# Finding the pressure at which Nb3WSeS7 (P3m1) reaches a chosen density

In this example we ask at which pressure the density of Nb3WSeS7 (P3m1) reaches 6.203 g/cm³, within 0.030 g/cm³. We answer the question with calculations using PBE+D3(BJ) in VASP. The available settings are limited to 0, 1.5, 3 and 6 GPa, and the answer must be sought among these.

Our starting point is 0 GPa, which gives 5.672 g/cm³. The value so far is too low. We know that pressure raises the density, so the next setting to try is 3 GPa. It gives 5.970 g/cm³. If we draw a straight line through the last two runs, it meets the target at roughly 5.3 GPa. We therefore take the nearest available setting, 6 GPa, and obtain 6.188 g/cm³. This lies within the tolerance, and we stop the search at this point.

All of the calculations described above are gathered below, listed in the order in which they were made.

```
pressure (GPa)  density (g/cm³)
0                         5.672
3                         5.970
6                         6.188
```